The biaxial strain in the (001) plane at which NbCr2Si6 (C222) reaches a given strain normal to the plane

This part of the data set asks at which biaxial strain in the (001) plane the strain normal to the plane of NbCr2Si6 (C222) reaches 1.0 %, within 0.1 %. The answer comes from calculations with PBE in GPAW 26.7.0. The data set contains runs for -2, -1, +1 and +2 %, and for no other settings.

Starting at +1 %, the calculation gives −0.5 %. The value so far is too low. Since a crystal that is stretched in a plane usually gets thinner across it, the next run uses −2 %, which gives 1.0 %. The result is within the tolerance, so the search stops here.